The task: find the biaxial strain in the (001) plane at which Ta2O5 (Pmmn) has a volume per atom of 14.357 Å³, to within 0.030 Å³. We compute with PBEsol in the unnamed code. Runs are possible at 0, +0.75, +1.5 and +2.25 %, and at no other setting.

The first run, at 0 %, gives 13.781 Å³. We know that stretching a crystal usually gives it more volume. With the current value too low, this points to +0.75 %, which yields 13.947 Å³. The last two runs, joined by a straight line, reach the target near +2.60 %. The run at +2.25 %, the nearest setting, returns 14.342 Å³. The result meets the target 14.357 Å³ within the tolerance, and we stop here after three runs.